We searched for the pressure that brought the band gap of BN (P6_3/mmc) to 3.86 eV, within 0.03 eV, using PBE+D3(BJ) calculations performed with the unnamed plane-wave code. The grid of settings comprised 0, 1.8, 9, 18, 30, 45 and 60 GPa only.

The search began at 60 GPa, where the value was 3.64 eV.

Since the result from the extreme setting used first was too low, all remaining candidates lay on one side of it. The run with 18 GPa followed and yielded 3.94 eV.

A linear estimate from the last two runs placed the target near 29.2 GPa, so the next run was made at 30 GPa, the closest available setting. It gave 3.86 eV.

With this result inside the tolerance, the search ended.